## Finding the biaxial strain in the (0001) plane that gave MgSiAs2 (R-3m) a set mean nearest-neighbour distance

Aim of this series: the biaxial strain in the (0001) plane giving MgSiAs2 (R-3m) a mean nearest-neighbour distance of 2.6331 Å within 0.0020 Å, found from runs with MACE-MPA-0 in MACE. The runs were limited to 0, +1, +2 and +3 %. No other settings were possible.

Run 1 was made at 0 % and gave 2.6022 Å. Result too low. Because stretching a crystal usually moves its atoms apart, the search moved to +2 %, which returned 2.6222 Å. A straight line through the last two runs reached the target at about +3.1 %. The nearest available setting was +3 %, which gave 2.6327 Å. This result was close enough to the target of 2.6331 Å, within the tolerance, and the search was finished.